Using PBEsol in Quantum ESPRESSO 7.5, we search for the strain along [110] under uniaxial stress at which the transverse strain of SnC (zinc blende) equals -0.118 % within 0.030 %. Calculations can be run at -1.6, -0.8, +0.8 and +1.6 % and at no other settings.

The first run, at +1.6 %, gives -0.304 %. So far the result is too low, and a crystal that is stretched in one direction usually shrinks across it. The search therefore moves to +0.8 %, giving -0.123 %. That lies within tolerance of the target of -0.118 %. The search ends after two runs.